A search over the number of layers for a wanted band gap of HfSe2 (CdI2 type)

The aim of this experiment is to find the number of layers at which HfSe2 (CdI2 type) has a band gap of 0.85 eV, with a tolerance of 0.01 eV. The runs use r2SCAN in VASP. The structures used here had been relaxed beforehand with a different method, PBE+D3(BJ). Calculations are available only at the following settings: 1, 2, 3 and 5 layers.

We begin at 3 layers, which yields 0.70 eV. The value lies below the target, and a single point does not tell the direction, so we try 5 layers next and obtain 0.67 eV. The last step went the wrong way, so the next run is at 1 layer, on the other side. It gives 0.85 eV. The result lies close enough to the target of 0.85 eV, and the search stops after three runs.